For Ga4Te2SeS (P3m1), the biaxial strain in the (0001) plane is sought at which the density equals 5.21 g/cm³ to within 0.01 g/cm³. The density is calculated with LDA using CP2K. Calculations could be carried out only at the following settings: -2.4, -1.2, 0, +1.2 and +2.4 %.

A first calculation was made at +2.4 %. It gave 5.09 g/cm³. It is known that stretching a crystal usually lowers its density. As the present value is too low, the search moved to +1.2 %, which gave 5.15 g/cm³.

The last two results, joined by a straight line, indicate roughly 0.0 %. At 0 %, the closest setting, the result was 5.21 g/cm³. The target is reached at 0 %, with 5.21 g/cm³, after three runs.